Question: which of the 12 crystals of space group R-3 has a Debye temperature of 545.14 K, within 10.00 K? I calculate the Debye temperature with MACE-MPA-0+D3(BJ) in MACE 0.3.16, one candidate at a time. The mean atomic mass is already known for every candidate:

```
candidate,mean atomic mass (u)
ScAlO3,23.99
ScGaO3,32.54
AlGaBi2O6,61.07
ScInO3,41.55
Mg6TeSeO12,27.22
Li2NbBiO6,41.18
NaTaO3,50.39
CaPbO3,59.05
Sc2GaInO6,37.04
La2ScAlO6,44.58
La2AlGaO6,47.05
La2TiPbO6,62.89
```

Earlier results for crystals of space group R-3 show that those with a higher mean atomic mass mostly have a lower Debye temperature. I use this to choose the next candidate.

Run 1 is AlGaBi2O6, giving 419.42 K.

That is below the target. I move to a lower mean atomic mass and take La2AlGaO6 (47.05 u), which gives 544.58 K.

That is the one. I stop here.